# Search for the pressure that sets the lattice parameter a of Ca2TiMnO6 (P4/mmm)

Using LDA in VASP, runs at several settings of the pressure are made until the lattice parameter a of Ca2TiMnO6 (P4/mmm) lies within 0.005 Å of 3.740 Å. Calculations are available only at 0, 4, 8 and 12 GPa.

The search begins at 4 GPa, with a result of 3.732 Å.

So far the value is too low. The next setting, 0 GPa, is chosen on the side indicated by the fact that pressure usually shortens the lattice parameters, and it gives 3.755 Å. The search ends without a match. Settings 0 GPa and 4 GPa are neighbours and bracket 3.740 Å, yet both results fall outside the tolerance. The nearest result is 3.732 Å, from 4 GPa, and a straight line between the two gives the target at roughly 2.6 GPa.